**Screening crystals of space group C2/m by effective hole mass**

The task is to find, among 14 crystals of space group C2/m, one whose effective hole mass is 0.40 mₑ within 0.09 mₑ. The effective hole mass comes from PBEsol calculations in VASP, run for one candidate at a time.

The table lists the minimum direct gap for each candidate, as obtained in earlier calculations.

```
candidate   minimum direct gap (eV)
Ta8Ag2O21                       2.3
HfTi3O8                         1.9
Cs2CuAuO2                       1.2
Ru3OsAs8                        0.7
Ca2HgC3N6                       1.9
RbK5Cl6                         5.0
ScBiN2                          0.8
Li2AlGaO4                       5.0
Li2LuBiS4                       2.4
Ga2Si2O7                        3.7
NaTlSb2Te4                      0.7
Sc4GaInN6                       1.5
Sc6InN7                         0.9
LiScZr2O6                       3.5
```

In earlier results for crystals of space group C2/m, the minimum direct gap and the effective hole mass mostly rise together. A larger minimum direct gap therefore points to a larger effective hole mass, and that guides the choice. The first candidate is HfTi3O8, with an effective hole mass of 2.58 mₑ. The last result lies above the target. Going to a smaller minimum direct gap, the choice is Ru3OsAs8 with 0.7 eV, giving 0.30 mₑ. A straight line through the last two results puts the target at a minimum direct gap of about 0.8 eV. Of the remaining candidates, ScBiN2 comes closest with 0.8 eV, and it gives 0.39 mₑ. With 0.39 mₑ, ScBiN2 meets the target, reached in three runs.